For CaSnBi2O6 (R-3), the band gap is to be brought to 2.871 eV, within 0.010 eV, by varying the biaxial strain in the (0001) plane. Calculations with AM05 in VASP supply the values. Results can be obtained at -1.5, -0.75, 0, +0.75 and +1.5 %, but not at intermediate settings.

The first run, at -1.5 %, gives 2.684 eV. A value too low at the extreme setting leaves settings on one side only. Of these, -0.75 % comes next. Its result is 2.747 eV. A straight line through the last two runs reaches the target at about +0.73 %. The nearest available setting is +0.75 %, which gives 2.873 eV. The target is reached at +0.75 %, which gives 2.873 eV.

The following table summarises each run in turn, from first to last.

```json
[
  {"strain (%)": -1.5, "band gap (eV)": 2.684},
  {"strain (%)": -0.75, "band gap (eV)": 2.747},
  {"strain (%)": 0.75, "band gap (eV)": 2.873}
]
```